# Finding the pressure that gives Zr2Nb3N5 (R-3m) the wanted mean nearest-neighbour distance

This search looks for the pressure at which the mean nearest-neighbour distance of Zr2Nb3N5 (R-3m) hits 2.223 Å to within 0.001 Å, using PBE as implemented in the unnamed code. Runs are possible only at 0, 1.5, 3 and 4.5 GPa.

At 0 GPa the result is 2.235 Å. The value so far is too high. Since pressure usually brings the atoms closer together, the next setting to try is 3 GPa, which gives 2.227 Å. Drawing a straight line through the last two points puts the target near 4.5 GPa. So we go to 4.5 GPa, which gives 2.223 Å. That is close enough to 2.223 Å to count, so the search ends after three runs.